At which pressure does the mean nearest-neighbour distance of Si7Ge4C3 (Imm2) reach 2.082 Å, within 0.003 Å? Calculations with PBEsol in VASP answer this. The available settings are 0, 2.5, 5 and 10 GPa. Runs at other settings are not possible.

The first run, at 0 GPa, gives 2.134 Å.
So far the value is too high. Given that pressure usually brings the atoms closer together, 2.5 GPa is run next and produces 2.119 Å.
A straight line through the last two runs reaches the target at about 8.7 GPa. The nearest available setting, 10 GPa, gives 2.081 Å.
The result lies within the tolerance of the target, and the search stops after three runs.